### Search over pressure for a target density of SrSc2NbO6 (R32)

This search looks for the pressure that gives SrSc2NbO6 (R32) a density of 4.95 g/cm³ ± 0.01 g/cm³. The runs are made with r2SCAN+SOC in the unnamed code. Results can be obtained at 0, 1.5, 3, 4.5 and 6 GPa only.

A first calculation at 3 GPa yields 4.89 g/cm³. So far the value is too low. It is known that pressure raises the density. This points to 6 GPa as the next setting. The result is 5.00 g/cm³.

By a straight line through the last two results, the target lies at about 4.6 GPa. The nearest setting available is 4.5 GPa. There the result is 4.95 g/cm³. This matches the target of 4.95 g/cm³ within the tolerance. The search stops here.